Exercise: which of 13 crystals that contain oxygen has a density of 3.082 g/cm³, within 0.200 g/cm³? The density is calculated one candidate at a time with PBE+D3(BJ) in CP2K.

The candidates and their known mean atomic masses:

\begin{tabular}{lr}
\hline
candidate & mean atomic mass (u) \\
\hline
CuBiH4O4 (P2/m) & 34 \\
Na2LiN3O6 (Imm2) & 16 \\
Mg3ZnO4 (Pm-3m) & 25 \\
ZnO (zinc blende) & 41 \\
BiClO (P4/nmm) & 87 \\
SrO10 (P4/mcc) & 23 \\
PbO (P4/nmm) & 112 \\
NaLaO2 (R-3m) & 48 \\
MgZnO2 (R-3m) & 30 \\
SrGe2PbO6 (P4/mmm) & 54 \\
AlInCdO4 (R3m) & 45 \\
Bi4Te3O3 (C2) & 127 \\
SnSiO4 (F222) & 35 \\
\hline
\end{tabular}

For crystals that contain oxygen, earlier results indicate that the density is mostly higher where the mean atomic mass is higher. The choice of candidates follows this trend.

We begin with ZnO and obtain 5.563 g/cm³. The value exceeds the target, so the choice moves to a lower mean atomic mass. Na2LiN3O6 (16 u) gives 2.120 g/cm³. A straight line through the last two results puts the target at a mean atomic mass of about 23 u. Of the remaining candidates, SrO10 comes nearest (23 u). It gives 2.865 g/cm³. Drawing a straight line through the last two points gives a target mean atomic mass of about 25 u. The candidate closest to this is Mg3ZnO4, with 25 u. It yields 4.353 g/cm³. Result: no crystal found. The target was 3.082 g/cm³, and by the guiding rule the mean atomic mass of a suitable crystal should lie between 23 u and 25 u. None of the candidates not yet tried has mean atomic mass in this interval. The nearest value obtained was 2.865 g/cm³, for SrO10.